The aim is a lattice parameter a of 4.210 Å for InNi3CuAg (P-6m2), within 0.004 Å. The pressure required is searched for with PBEsol in VASP. Calculations are available for 0, 2.5, 5 and 10 GPa only.

A first run at 10 GPa gives 4.172 Å. It is known that pressure usually shortens the lattice parameters. As the current value is too low, 2.5 GPa is run next and gives 4.227 Å.

From the last two runs, a straight line suggests about 4.8 GPa. The closest setting available is 5 GPa, which yields 4.208 Å. This is within the tolerance, and the search is ended.

Each run described above is listed in the table, in order of execution.

```
pressure (GPa)  a (Å)
10              4.172
2.5             4.227
5               4.208
```